Among 12 crystals that contain aluminium, one with a volume per atom of 31.10 Å³, within 0.70 Å³, was searched for by calculating candidates one by one with PET-MAD-S 1.6 in UPET 0.3.1. Each candidate's mean atomic mass, known in advance, appears in the table below.

```
candidate	structure	mean atomic mass (u)
Al6Sb5As	Cm	70.5
AlGa3Sb2N2	Cm	63.5
Al2CuRh	P4mm	55.1
SrAl2	cubic Laves	47.2
AlIn2Sb2As	P3m1	95.8
YAlO3	P6_3/mmc	32.8
ScAlGaN3	Imm2	30.6
Al4Cu	Immm	34.3
BaAl4	I4/mmm	49.1
Al3SbAsP	Imm2	51.4
Al2NiPt	Pmn2_1	76.9
Al2Ga2InAs5	R3m	68.3
```

Guided by earlier results for crystals that contain aluminium, candidates were chosen on the basis that a higher mean atomic mass mostly goes with a larger volume per atom among them. Starting with AlGa3Sb2N2, we obtain a volume per atom of 18.35 Å³. Being too low, the value calls for a higher mean atomic mass. For AlIn2Sb2As, with 95.8 u, the result is 30.72 Å³. With this result within the tolerance, the crystal meets the target of 31.10 Å³, and no further candidates were examined.